The question addressed is which of 16 films that contain tin reaches an electron affinity of 5.4 eV, within 0.1 eV. The electron affinity is obtained candidate by candidate from PBEsol calculations in VASP 6.6.1. The mean nearest-neighbour distance of each candidate is known from earlier calculations and is listed below.

| candidate | crystal structure | film | mean nearest-neighbour distance (Å) |
|---|---|---|---|
| BaSn2PbS4(010) | C2/m | 8.4 Å | 2.680 |
| BaSnS2(010) | P2_1/c | 6.0 Å | 2.671 |
| CdSnTeSe(11-20) | R3m | 6.4 Å | 2.723 |
| MgSnSb2(11-20) | R3m | 9.3 Å | 2.767 |
| SnSiO4(100) | P-42_1m | 4.5 Å | 1.695 |
| Ge3Sn2Te5(11-20) | – | 10 Å, Sn at the surface | 2.829 |
| Ge4SnTe2S3(11-20) | R3m | 6.0 Å | 2.486 |
| HgSnN2(11-20) | R3m | 5.4 Å | 2.027 |
| SrCaSn(010) | Pnma | 10.3 Å | 3.174 |
| Si2GeSnC2(11-20) | P3m1 | 3.5 Å | 1.922 |
| Mg2Zn3SnO6(10-10) | – | 10 Å, Sn at the surface | 2.017 |
| TiSnO4(100) | I-4m2 | 3.8 Å | 1.901 |
| Sn3Te2Se(11-20) | P-3m1 | 4.4 Å | 2.835 |
| CdSnSb2(11-20) | P3m1 | 4.6 Å | 2.739 |
| GeSnO4(010) | Cmmm | 6.6 Å | 1.925 |
| CdSnAs2(110) | I-42d | 4.3 Å | 2.560 |

In earlier results for films that contain tin, the crystals with a larger mean nearest-neighbour distance mostly have a smaller electron affinity. The search makes use of this.

Starting with TiSnO4(100), one obtains an electron affinity of 4.9 eV.

The value is below the target. A smaller mean nearest-neighbour distance is therefore sought, and SnSiO4(100) (1.695 Å) is calculated next, giving 5.4 eV.

Accordingly, this is the crystal sought, and the search is concluded.